The biaxial strain in the (001) plane is sought at which In2Ge2O7 (Fd-3m) has a mean nearest-neighbour distance of 1.9648 Å, with a tolerance of 0.0020 Å. Calculations with PET-OMat-S in UPET decide the question. Runs can be performed at -2, -1, 0, +1 and +2 %, and at no other setting.

The search begins at 0 %, where the value obtained is 1.9760 Å.

The current result is too high, and stretching a crystal usually moves its atoms apart. The search therefore moves to -1 %. Result: 1.9656 Å. The tolerance is met, and no further runs are needed. The search took two runs.